Here is our question. Which of 12 crystals that contain fluorine has a minimum direct gap of 6.25 eV, within 0.20 eV? We calculate the minimum direct gap for one candidate at a time, using PBEsol in VASP 6.6.1. For each candidate, the formation energy has been calculated before. These values are collected below.

| candidate | structure | formation energy (eV/atom) |
|---|---|---|
| RbYF4 | R-3m | -3.71 |
| BaZnAsF | P4/nmm | -1.92 |
| LiAgF2 | R-3m | -1.95 |
| NaO3F | P2_13 | -0.48 |
| KNa2IrF6 | Fm-3m | -2.05 |
| SnF2 | rutile | -2.16 |
| NaScF4 | R-3m | -3.55 |
| NaLiSb2F12 | R-3m | -2.54 |
| LaAgF4 | P-6m2 | -2.95 |
| Cs2BrF | P4/mbm | -2.23 |
| Na3Li2F5 | R-3m | -2.78 |
| RbMg2TlF6 | P4/mmm | -3.06 |

Earlier work on crystals that contain fluorine gives us a hint. If the formation energy is higher, the minimum direct gap is mostly smaller. We follow this hint when choosing.

1. The first candidate is LaAgF4. Its minimum direct gap comes out as 2.45 eV.
2. This result is too low. So we pick a crystal with a lower formation energy. We choose RbYF4, whose formation energy is -3.71 eV/atom. It gives 7.16 eV.
3. A straight line through the last two results puts the target at a formation energy of about -3.56 eV/atom. Of the remaining candidates, NaScF4 comes nearest (-3.55 eV/atom), and it gives 6.28 eV.

Here we have found the crystal we were looking for. No more candidates need checking.